The task is to find the biaxial strain in the (0001) plane at which the density of C (P6_3/mmc) reaches 2.348 g/cm³, within 0.009 g/cm³, using rev-vdW-DF2 calculations in VASP 6.6.1. Only the settings -1.2, 0, +1.2 and +2.4 % were available for the runs.

Starting at 0 %, the calculation gives 2.283 g/cm³. With the value too low, the choice of the next setting follows from the fact that stretching a crystal usually lowers its density. It is −1.2 %, with a result of 2.345 g/cm³. Here the target of 2.348 g/cm³ is met within the tolerance, after two runs in total.